**Finding the biaxial strain in the (0001) plane at which MoSe2 (P6_3/mmc) reaches a target band gap**

In this protocol the biaxial strain in the (0001) plane is varied until the band gap of MoSe2 (P6_3/mmc), calculated with PBE0 in PySCF 2.15.1, matches 2.024 eV within 0.010 eV. Before these calculations, the crystal structures had been relaxed with PBE+D3(BJ). Within the present set of calculations, the setting can take only the values -3, -1.5, 0, +1.5 and +3 %, and values in between are not accessible.

The first run, at 0 %, gives 1.913 eV.
The first value is below the target, and to learn which direction to take, we perform a second run at -3 %, where the result is 2.018 eV.
The target of 2.024 eV is thus met within the tolerance, which concludes the search.